Selecting one of the crystals of space group P6_3/m by its mean nearest-neighbour distance

I looked for a crystal among 12 crystals of space group P6_3/m with a mean nearest-neighbour distance of 1.8036 Å, within 0.0600 Å, calculating the mean nearest-neighbour distance for one candidate at a time with LDA in CP2K. The table below gives the known mean atomic mass for every candidate.

```
candidate  mean atomic mass (u)
Ge3Sb2O9                     43
Si3N4                        20
Ge3N4                        39
Sn3N4                        59
TlFe3Te3                    108
Cr3TlTe3                    106
TlNi3Te3                    109
LaH3O3                       27
Si3Sb4                       82
Sn3P4                        69
Mn3TlTe3                    107
YH3O3                        20
```

In earlier results for crystals of space group P6_3/m, the ones whose mean atomic mass is higher mostly have a mean nearest-neighbour distance that is larger. This trend, which I apply only within crystals of space group P6_3/m, guided the choice.

Starting with YH3O3, I obtain 1.1766 Å. The value is below the target. Moving to a higher mean atomic mass, I calculated Sn3N4, whose mean atomic mass is 59 u, and found 1.9987 Å. A linear estimate from the last two points gives a mean atomic mass of about 50 u, so I chose Ge3Sb2O9, whose mean atomic mass of 43 u is the nearest among the remaining candidates. This gives 1.7650 Å. That is within the tolerance of the target, and I stopped the search at this crystal.